Our target is a density of 6.291 g/cm³ for CdCu2SnO4 (C2/m), within 0.008 g/cm³. We vary the biaxial strain in the (001) plane and calculate each setting with PBEsol in VASP. Here the calculation accepts only a few settings, namely -1.5, -0.75, 0, +0.75 and +1.5 %.

We start with +1.5 % and obtain 6.212 g/cm³. The last value is too low, and stretching a crystal usually lowers its density. So we step to +0.75 %, where the calculation returns 6.252 g/cm³.

The last two runs, joined by a straight line, put the target at about +0.02 %. We take 0 % as the nearest setting and find 6.293 g/cm³. The result matches 6.291 g/cm³ within the tolerance, which ends the search.